For ZrTiPb2O6 (Pmm2), the minimum direct gap depends on the biaxial strain in the (010) plane. Runs with HSE06 in VASP are used to find where it equals 3.715 eV, within 0.005 eV. A separate relaxation with PBE supplied the crystal structures. Runs are possible at -2.4, -1.2, 0, +1.2 and +2.4 % and at no other setting.

A first calculation at 0 % gives 3.698 eV. The first result is too low. A second run at −1.2 % is needed to see the trend, and it gives 3.679 eV. The last two runs define a straight line. It meets the target at roughly +1.1 %, so the next run is at +1.2 %. The value is 3.725 eV. No available setting meets the target of 3.715 eV. The two neighbouring settings 0 % and +1.2 % give results on either side of it. Both miss the tolerance. The nearest result is that of +1.2 %, which gives 3.725 eV. Linear interpolation places the target at about +0.8 %.

All of these runs are collected in the following table. They appear in the order in which they were carried out.

| strain (%) | minimum direct gap (eV) |
|---|---|
| 0 | 3.698 |
| −1.2 | 3.679 |
| 1.2 | 3.725 |